## Shear modulus across crystals that contain gallium: search for a target value

Using the unnamed code with r2SCAN+SOC, candidates from 9 crystals that contain gallium are calculated one by one until one has a shear modulus of 46.3 GPa within 1.0 GPa. Earlier calculations give the mean nearest-neighbour distance of each candidate:

| candidate | mean nearest-neighbour distance (Å) |
|---|---|
| GaInSbAs (R3m) | 2.5539 |
| GaInBiAs (R3m) | 2.5816 |
| Ga3In2Sb5 (C2) | 2.6950 |
| GaIn3N4 (Pm) | 2.0515 |
| Ga4SbAsP2 (R3m) | 2.4108 |
| Ga7Sb3As4 (R3) | 2.4992 |
| Ga4PN3 (P-43m) | 2.0334 |
| Ga7Sb3P4 (R3) | 2.4262 |
| Ga3In2As5 (C2) | 2.4933 |

For crystals that contain gallium, a larger mean nearest-neighbour distance has mostly gone with a lower shear modulus in earlier results. The choice is guided by that.

1. With Ga3In2Sb5 as the starting point, the result is 28.4 GPa.
2. With the value too low, Ga3In2As5 is tried next for its smaller mean nearest-neighbour distance of 2.4933 Å. Result: 38.7 GPa.
3. Drawing a straight line through the last two points suggests a mean nearest-neighbour distance of roughly 2.3445 Å, so Ga4SbAsP2 (2.4108 Å) is next. It gives 45.6 GPa.

This is the crystal that was looked for. It meets 46.3 GPa, and the search needed three runs.